Finding the biaxial strain in the (11-20) plane that gives TaB2 (P6/mmm) a chosen volume per atom

The goal here is to find the biaxial strain in the (11-20) plane at which TaB2 (P6/mmm) has a volume per atom of 9.100 Å³, within 0.020 Å³. We answer this with r2SCAN, using the unnamed plane-wave code. Calculations are available at -3, -2, -1 and 0 % and at no other settings.

A first calculation at -1 % yields 8.984 Å³. We know that stretching a crystal usually gives it more volume. With the current value too low, this points to 0 % as the next setting, which gives 9.112 Å³.

With this result close enough to 9.100 Å³, the search ends after two runs. Between the runs, an interpolation gives about -0.09 % as the point where the value equals 9.100 Å³ exactly.